### Which of the films that contain gallium has the band gap we need

This search covers 10 films that contain gallium and looks for a band gap of 0.820 eV within 0.070 eV, using PBE as implemented in Quantum ESPRESSO for one candidate after another. From earlier calculations we already know the mean nearest-neighbour distance of every candidate. Here they are:

```
candidate,crystal structure,film,mean nearest-neighbour distance (Å)
AlGa3O6(100),–,"12 Å, Al at the surface",1.875
Ga3AlN4(010),Cm,4.8 Å,1.870
Ga2In3As5(010),Cm,8.5 Å,2.552
GaInN2(010),Pmc2_1,5.9 Å,1.974
GaInAsP(010),Cm,6.2 Å,2.453
Ga4InAs2P3(11-20),R3m,4.0 Å,2.369
LiGaO2(110),P4/mmm,6.4 Å,1.931
HfGaNi2As(100),I4mm,3.8 Å,2.306
AlGaO3(11-20),R3c,7.4 Å,1.858
Ga2O3(100),C2/m,12.1 Å,1.887
```

Among films that contain gallium, a larger mean nearest-neighbour distance mostly goes with a smaller band gap, according to earlier results. This tells us where to look first. We start with HfGaNi2As(100), which gives 0.000 eV. Too low. The next candidate is GaInN2(010), with a smaller mean nearest-neighbour distance of 1.974 Å, and it gives 0.860 eV. That meets the target of 0.820 eV within the tolerance, and the search stops here.